# Setting the mean nearest-neighbour distance of MoB (I4_1/amd) by variation of biaxial strain in the (100) plane

For MoB (I4_1/amd), the biaxial strain in the (100) plane is varied until the mean nearest-neighbour distance comes to 2.1038 Å within 0.0009 Å. Method: r2SCAN, program: VASP. Runs are possible only at the following settings: 0, +1, +2 and +3 %.

The search begins at 0 %, which gives 2.0916 Å.

The value so far is too low. Since stretching a crystal usually moves its atoms apart, the next setting was taken on the side this indicates: +2 %, which gave 2.1035 Å.

The result lies within the tolerance of the target, so the search was ended after two runs.